We want to find the strain along [0001] under uniaxial stress at which Cd3Se2S (P3m1) has a minimum direct gap of 1.107 eV, within 0.010 eV. The runs are done with r2SCAN in VASP. Keep in mind that calculations are available only at 0, +1.2, +2.4 and +3.6 %, so the answer has to be one of these settings.

Starting at 0 %, we find 1.124 eV. Result of the first run, at an extreme setting: too high. Settings on one side are therefore excluded, and +1.2 % is run next. It gives 1.076 eV. Neither 0 % nor +1.2 % gives a result within the tolerance, although the target of 1.107 eV lies between them and they are adjacent settings. The closest result is the one for 0 %, namely 1.124 eV. A straight-line estimate between the two places the target at about +0.4 %.